Using PBEsol in Quantum ESPRESSO 7.5, we calculate the formation energy of 11 crystals of four elements one at a time until one reaches -1.3783 eV/atom, within 0.0600 eV/atom.

From earlier calculations, each candidate has the following mean nearest-neighbour distance:

```
candidate    structure  mean nearest-neighbour distance (Å)
Zn2Cd3Se2S3        R3m                                 2.42
AlGa2BN4         P-42m                                 1.74
Li2H2SeO5         P2_1                                 1.51
ZnPbTeS            R3m                                 2.61
Ba2LaPO6         Fm-3m                                 2.04
MgCdSn2O6           R3                                 2.07
TaSbN2O           Fmmm                                 2.06
Ni3Pd3Si2Ge         Pm                                 2.34
Hf3Ti3Cr2N8       Immm                                 2.09
BaLiCuO2          Imma                                 1.98
GaIn2Ag12Sn     I4/mmm                                 2.88
```

For crystals of four elements, earlier results link a larger mean nearest-neighbour distance to a higher formation energy in most cases. We let this steer the search.

Our first choice, TaSbN2O, yields -0.8683 eV/atom. Too high. A smaller mean nearest-neighbour distance should help, so we try AlGa2BN4 (1.74 Å) and get -0.8190 eV/atom. The result for AlGa2BN4 moves away from the target, against the rule of thumb, so the mean nearest-neighbour distance does not decide everything. Since the value lies above the target, we move to a smaller mean nearest-neighbour distance and take Li2H2SeO5, at 1.51 Å. It yields -1.3945 eV/atom. So this is the crystal we want. The search takes three runs in total.